The aim here is to find the share of Ge replaced by Si at which Ge3SnO8 (C2/m) has a density of 5.650 g/cm³, within 0.060 g/cm³, using r2SCAN calculations in VASP 6.6.1. Calculations can be carried out only at 0, 33.3, 66.7 and 100 %, so any answer is restricted to these settings.

At 33.3 %, the initial run yields 6.061 g/cm³. This is too high, and one run does not show which way to go, so a second run is made at 100 %. It gives 5.216 g/cm³.

The last two runs, joined by a straight line, point to about 66 %. Running at the nearest available setting, 66.7 %, gives 5.669 g/cm³. As this falls within the tolerance, the search is complete after three runs.